We wish to determine the share of In replaced by Al that brings the formation energy of In2O3 (R-3c) to -3.04 eV/atom, to within 0.07 eV/atom. The calculations are made in SevenNet 0.13.0 with SevenNet-l3i5. It should be kept in mind that runs are possible at 0, 25, 50, 75 and 100 % and at no other settings.

We begin at 25 % and obtain -1.88 eV/atom. We are above the target, and from one result we cannot yet tell the direction. We therefore calculate at 75 % as well, with the result -2.60 eV/atom. Since the last step brought us closer without reaching the target, we continue in the same direction to 100 %. The result is -3.02 eV/atom. The result meets the target of -3.04 eV/atom within the tolerance, and no further runs are needed.